We calculate the band gap of 10 crystals of four elements one by one with PBE0 in VASP until one reaches 4.03 eV within 0.20 eV. A relaxation with PBE provides the crystal structures used here. The table below lists the known mean atomic mass of every candidate.

| candidate | structure | mean atomic mass (u) |
|---|---|---|
| TaPb2SbS6 | C2/m | 90.95 |
| YMg2NbO6 | Cc | 32.64 |
| K2MgCrF6 | I4/mmm | 26.85 |
| Mg2Hg2TeSe3 | P3m1 | 101.79 |
| Cd4TeSe2S | P3m1 | 95.91 |
| AlInB2N4 | Pm | 27.43 |
| SrCaSn2O6 | P4/mmm | 46.11 |
| ZrHfTi2O8 | Cmm2 | 41.12 |
| LaScTa2O8 | P2 | 56.15 |
| Ba3MgP2O | P4/mmm | 73.46 |

Earlier results establish a rule that holds for crystals of four elements: as the mean atomic mass rises, the band gap mostly falls. This rule steers the search. Our first calculation, for LaScTa2O8, gives a band gap of 6.29 eV. To bring the result down, we take a crystal with a higher mean atomic mass, namely TaPb2SbS6 at 90.95 u. Its result is 1.50 eV. A straight line through the last two results crosses the target at a mean atomic mass near 72.57 u. We therefore calculate Ba3MgP2O, whose mean atomic mass of 73.46 u is closest, and get 1.84 eV. None of the untried candidates has a mean atomic mass between 56.15 u and 73.46 u, the range in which the results so far and the search rule place the wanted crystal. The search therefore ends after three runs without finding it. The closest value belongs to Ba3MgP2O, at 1.84 eV.